Locating the biaxial strain in the (001) plane at which GeO2 (rutile) attains a prescribed volume per atom

We ask what biaxial strain in the (001) plane brings the volume per atom of GeO2 (rutile) to 9.347 Å³, allowing a deviation of 0.020 Å³. The answer is sought through calculations with CHGNet 0.3.0 in the chgnet package. The search is confined to the settings -3.6, -2.4, -1.2 and 0 %, since these are the only ones at which a run can be made.

The first run, at -2.4 %, gives 9.459 Å³. It is known that stretching a crystal usually gives it more volume. With the current value too high, this fixes the side on which the search must continue, and the run with -3.6 % returned 9.337 Å³.

The result falls within the tolerance of the target, and the search is complete after two runs. An interpolation between the runs places the point of exactly 9.347 Å³ at about -3.50 %.